Calculations with PBEsol in VASP are made for one candidate at a time, to find which of 9 crystals of three elements has an effective hole mass of 2.07 mₑ within 0.07 mₑ.

The minimum direct gap of each candidate is known from earlier calculations and is listed below.

```
candidate     structure  minimum direct gap (eV)
Al2InP3            Imm2                     1.55
Sc3InN4            C2/c                     1.06
MgZnO2            P-3m1                     1.87
Si4PbC5            P3m1                     1.06
LiCdP      half-Heusler                     0.65
Ti3Si3N8             R3                     1.68
CsCu2Cl3           Cmcm                     1.94
MgCd2S3            Imm2                     1.68
Li8CeO6             R-3                     2.58
```

It is known from earlier results for crystals of three elements that the effective hole mass is mostly larger when the minimum direct gap is larger. The search is directed accordingly.

The search starts with MgCd2S3, giving 0.44 mₑ. As the value is too low, Li8CeO6 is calculated next, its minimum direct gap being larger at 2.58 eV. The result is 2.06 mₑ. The crystal sought is thus found after two runs.